Screening crystals that contain tellurium by band gap

Which of 13 crystals that contain tellurium has a band gap of 1.551 eV, within 0.100 eV? We calculate the band gap for one candidate at a time with HSEsol in VASP. All crystal structures had been relaxed with PBEsol before these calculations.

We already have the mean atomic mass for all candidates. The table lists it.

| candidate | structure | mean atomic mass (u) |
|---|---|---|
| HgTe | zinc blende | 164.1 |
| WMoTeO9 | P3m1 | 45.9 |
| MnCdTe2 | P-3m1 | 105.6 |
| Be2TeSe | P-4m2 | 56.1 |
| Cd3TeSe2 | P-3m1 | 103.8 |
| Pb6Te3SeS2 | P31m | 147.4 |
| HgSn3Te3Se | Amm2 | 127.3 |
| HgZnTe2 | P-4m2 | 130.3 |
| HgPbTe2 | R-3m | 165.7 |
| Pb4Te2SeS | C2/m | 149.4 |
| Ge3TeSeS | Cm | 76.1 |
| Mg3HgTe2S2 | Cm | 74.1 |
| CdCu4HgSn2Te8 | Amm2 | 114.1 |

Earlier results for crystals that contain tellurium link the two properties: a higher mean atomic mass usually means a smaller band gap. We use this to choose.

The first calculation, for CdCu4HgSn2Te8, gives a band gap of 0.345 eV.

That is too low. So we take a crystal with a lower mean atomic mass: Be2TeSe, at 56.1 u. It gives 2.508 eV.

With a straight line through the last two results, we expect the target near a mean atomic mass of 81.8 u. We take Ge3TeSeS (76.1 u) and get 0.551 eV.

The last two results, joined by a straight line, point to a mean atomic mass of about 65.9 u. Nearest among the remaining crystals is Mg3HgTe2S2, with 74.1 u. Its result is 1.524 eV.

So this crystal is the one. The search took four runs.